At what share of Zn replaced by Mg does the effective electron mass of ZnSe (zinc blende) reach 0.173 mₑ, to within 0.005 mₑ? Calculations with PBEsol in VASP answer the question. The choice is limited, as the calculations can be carried out only at 0, 25, 50, 75 and 100 %.

The opening run is made at 50 % and returns 0.138 mₑ. This is below the target, but one run alone cannot say in which direction to move. A second run at 0 % gives 0.092 mₑ. The last change made matters worse, so we switch to the other side and run at 75 %. The result is 0.163 mₑ. The last step went the right way but not far enough, so the next run is at 100 %, further on. It gives 0.186 mₑ. The search ends without a match. The target of 0.173 mₑ lies between the results for 75 % and 100 %, which are neighbouring settings, but neither comes within the tolerance. The closer of the two is 75 %, at 0.163 mₑ, and a straight line between the two results would reach the target at about 86 %.

The table below lists every calculation described above, in the order in which it was carried out.

```
share replaced (%),electron mass (mₑ)
50,0.138
0,0.092
75,0.163
100,0.186
```